Search over biaxial strain in the plane normal to [001] for SiC (wurtzite), target shortest interatomic distance 1.839 Å within 0.002 Å, using LDA in the unnamed code. Runs are possible only at -2.4, -1.8, -1.2, -0.6 and 0 %.

The first setting, 0 %, gives 1.871 Å. So far the value is too high. It is known that stretching a crystal usually moves its atoms apart, so the next run uses -0.6 % and gives 1.863 Å. By a linear estimate the target lies at about -2.40 %. Next run at -2.4 %, the nearest setting: 1.839 Å. The target of 1.839 Å is met within tolerance, so the search stops here.